This section locates the biaxial strain in the (0001) plane at which the calculated density of Mo4SeS7 (P3m1) equals 5.509 g/cm³, within 0.007 g/cm³. All runs use PBE+D3(BJ) in VASP. No setting other than -1.5, -1, -0.5 and 0 % can be sampled.

A first calculation at 0 % returns 5.418 g/cm³. The value obtained so far is too low. It is known that stretching a crystal usually lowers its density, so the search moves to -0.5 % and obtains 5.463 g/cm³. A linear estimate from the last two points places the target near -1.01 %. We run the closest setting, -1 %, and obtain 5.508 g/cm³. This lies within the tolerance, and the search ends after three runs.